# Pressure needed for a given volume per atom in Nb2Ru9Mo (P4/mmm)

We look for the pressure that brings the volume per atom of Nb2Ru9Mo (P4/mmm) to 14.65 Å³, within 0.02 Å³, using MACE-MPA-0 calculations in MACE. Runs are possible only at the following settings: 0, 2, 4 and 6 GPa.

The first run, at 0 GPa, gives 14.88 Å³. 2 GPa is chosen next, because the value is too high and pressure lowers the volume per atom. It gives 14.77 Å³. The last two runs give a linear estimate of about 4.2 GPa. At 4 GPa, the nearest available setting, the result is 14.66 Å³. The result is close enough to 14.65 Å³, and the search is complete after three runs.